Screening crystals of space group Pm-3m for a target maximum zone-centre phonon frequency without LO shift

Among 8 crystals of space group Pm-3m, we want one with a maximum zone-centre phonon frequency without LO shift of 592 cm⁻¹, accepting a deviation of up to 10 cm⁻¹. The candidates are run one by one with PBEsol in the unnamed plane-wave code.

For each candidate, the bulk modulus is known from previous calculations, as listed below.

```
candidate	bulk modulus (GPa)
La3YO	57.8
Sc3AlO	110.4
HfTa3CN3	336.1
ZrHf3N4	281.8
MgSc3O	91.2
Sr3MgO	34.2
Sr3ZnO	38.3
Zr3HfN4	274.3
```

Among crystals of space group Pm-3m, a higher bulk modulus has mostly gone together with a higher maximum zone-centre phonon frequency without LO shift in earlier results. That trend helps decide which candidate to try next.

A first run for Zr3HfN4 yields 509 cm⁻¹. Too low. We therefore moved to a higher bulk modulus and took HfTa3CN3, with 336.1 GPa. It yields 589 cm⁻¹. This crystal is the one we were looking for, so the search stops here.